**Matching a wanted defect formation energy within yttrium vacancies**

This search looks among 16 yttrium vacancies for one whose defect formation energy equals 9.34 eV, within 0.50 eV. Candidates are calculated one after the other with r2SCAN in VASP. The following table gives the outward shift of the neighbours of the candidates, as obtained in earlier calculations.

\begin{tabular}{lrrr}
\hline
candidate & crystal structure & defect & mean outward shift of neighbours (Å) \\
\hline
LaYAl2O6 & Imm2 & Y vacancy, cell of 39 atoms & 0.199 \\
YC2 & I4/mmm & Y vacancy, cell of 23 atoms & 0.056 \\
YB2 & P6/mmm & Y vacancy, cell of 23 atoms & 0.001 \\
YSc2N3 & P-3m1 & Y vacancy, cell of 23 atoms & 0.140 \\
YCI & – & Y vacancy, sheet, cell of 23 atoms & 0.135 \\
Y2PCl3 & P4/mmm & Y vacancy, cell of 23 atoms & 0.072 \\
YAl2 & cubic Laves & Y vacancy, cell of 23 atoms & 0.005 \\
YRu3B2 & P6/mmm & Y vacancy, cell of 35 atoms & -0.015 \\
La2LuY3O9 & P3m1 & Y vacancy (site 3 of 3), cell of 44 atoms & 0.258 \\
YAuO2 & P6\_3/mmc & Y vacancy, cell of 31 atoms & 0.259 \\
YAl3 & P6\_3/mmc & Y vacancy, cell of 23 atoms & -0.151 \\
YMg & P-6m2 & Y vacancy (next to 3 Mg and 9 Y), cell of 23 atoms & -0.016 \\
NaYS2 & R-3m & Y vacancy, cell of 27 atoms & 0.061 \\
YScO3 & P2\_1/m & Y vacancy, cell of 29 atoms & 0.276 \\
Na3CaYSe4 & P-43m & Y vacancy, cell of 35 atoms & 0.577 \\
YB2C2 & P4/mbm & Y vacancy, cell of 39 atoms & 0.005 \\
\hline
\end{tabular}

Previous results for yttrium vacancies point to a common trend, in which candidates with a larger outward shift of the neighbours mostly have a higher defect formation energy. This trend is used to pick the next candidate. The first crystal to be calculated is the Y vacancy in La2LuY3O9, and the result is 13.68 eV. To bring the value down, the next candidate should have a smaller outward shift of the neighbours. The choice is the Y vacancy in Y2PCl3, at 0.072 Å, which gives 5.82 eV. The last two results, joined by a straight line, meet the target at an outward shift of the neighbours of about 0.155 Å. Of the remaining crystals, the Y vacancy in YSc2N3 (0.140 Å) is closest. It gives 9.18 eV. This value matches 9.34 eV within the tolerance, so this crystal is the one that was looked for.